### Finding the thickness of a film with (11-20) faces that gives AlGa2As3 (P3m1) a chosen ionisation energy

The question is which thickness of a film with (11-20) faces brings the ionisation energy of AlGa2As3 (P3m1) to 5.122 eV within 0.020 eV. It is answered by runs with LDA in CP2K. Before these calculations, all crystal structures had been relaxed with r2SCAN. The available settings are limited to 4, 6, 8 and 10 Å.

A first calculation at 6 Å yields 5.225 eV.

The result is too high, and one run cannot show the direction. So the next run is at 10 Å, which gives 5.114 eV.

This lies within the tolerance. The search ends after two runs.